## Finding the biaxial strain in its plane that gives ZrNCl (single layer) a target maximum zone-centre phonon frequency without LO shift

To find the biaxial strain in its plane at which ZrNCl (single layer) has a maximum zone-centre phonon frequency without LO shift of 713 cm⁻¹ (within 6 cm⁻¹), I ran a series of WC calculations in SIESTA. Runs are possible at -2.4, -1.2, 0, +1.2 and +2.4 % and at no other settings.

At 0 %, the calculation gives 654 cm⁻¹. The value is below the target. Since one point does not indicate the direction, I tried -1.2 % next, which gave 686 cm⁻¹.

Linearly, the target would be reached at about -2.2 %. The nearest setting available is -2.4 %, and it yields 716 cm⁻¹. This agrees with 713 cm⁻¹ within the tolerance, so no further runs are needed.